The aim was to find which of 15 crystals that contain copper has a bulk modulus of 166.70 GPa, within 2.00 GPa. Candidates were calculated one after another using EAM in LAMMPS 22 Jul 2025.

The following table reports, for each candidate, the volume per atom obtained in earlier calculations.

```
candidate	structure	volume per atom (Å³)
CoCu3	R-3m	11.65
CoCuAg	P3m1	13.69
CoNiCu3Pt	P3m1	11.92
Co6Ni5Cu	P3m1	11.13
Ti7CoCu8	Pmm2	14.45
CoCu2Pt	R3m	12.33
Cu3Pt2	I4/mmm	12.92
Al2Cu4Pt	R3m	13.44
CoCuAg2	P4/mmm	14.58
Co10NiCu	P3m1	11.17
Fe2Co3Cu3	P-4m2	11.59
Ta7Cu6	R-3m	14.93
CoCuPd	P-3m1	12.84
CoNiCu2	P2/c	11.52
CoCu5Pt	Cm	11.71
```

In earlier results for crystals that contain copper, crystals whose volume per atom is larger mostly have a lower bulk modulus. We rely on this trend when selecting candidates.

For the first candidate, CoCu5Pt, the bulk modulus came out as 146.22 GPa. The value was too low. The next candidate, Co6Ni5Cu, has a smaller volume per atom of 11.13 Å³, and it gave 166.45 GPa. It is therefore the crystal that was looked for. The search required two runs.